I ask which of 10 crystals that contain nitrogen has a minimum direct gap of 2.9 eV, within 0.1 eV, and calculate the minimum direct gap for one candidate at a time with mBJ in VASP 6.6.1. Before these calculations I relaxed the crystal structures with a different method, PBE. I list the candidates with their mean atomic mass, which is known in advance.

```
candidate,structure,mean atomic mass (u)
Si2GeN4,R3m,26.40
Ga6P5N,C222,48.93
Si3N4,I-43d,20.04
Lu2AlGa2N5,I4mm,58.64
AlN,P6_3/mmc,20.49
Si2PbN4,I-42d,45.63
YGa2N3,Immm,45.06
YAl2GaN4,Cmmm,33.58
YAlN2,R-3m,35.98
ScGa2BN4,Pm,31.41
```

In earlier results for crystals that contain nitrogen, crystals with a higher mean atomic mass mostly had a smaller minimum direct gap. I rely on this when picking the next candidate.

AlN comes first and gives 4.5 eV. That is too high, so I turn to a crystal with a higher mean atomic mass: YAlN2, whose mean atomic mass is 35.98 u. It gives 2.9 eV. So this is the crystal the search was meant to find.